At which biaxial strain in the (11-20) plane does the volume per atom of Zn3SeS2 (P3m1) reach 20.65 Å³, within 0.05 Å³? This is answered with Stillinger-Weber calculations in LAMMPS 22 Jul 2025. The available settings are limited to -2.4, -1.2, 0, +1.2 and +2.4 %.

Run 1 at +1.2 % yields 21.12 Å³. Current result: too high. Because stretching a crystal usually gives it more volume, the search moves to −1.2 %. Result: 20.62 Å³. The target is 20.65 Å³, and this result is within tolerance. The search ends after two runs. By interpolation, the value 20.65 Å³ is reached at about −1.06 %.